At which biaxial strain in the (111) plane does the mean nearest-neighbour distance of ZrN (rock salt) reach 2.267 Å, within 0.001 Å? This section answers the question with PBEsol calculations in SIESTA. The set of allowed settings is limited to -2.4, -1.6, -0.8 and 0 %.

A first calculation at 0 % yields 2.280 Å.

We know that stretching a crystal usually moves its atoms apart. With the current value too high, this points to -1.6 % as the next setting, which gives 2.267 Å.

With this result close enough to 2.267 Å, the search ends after two runs.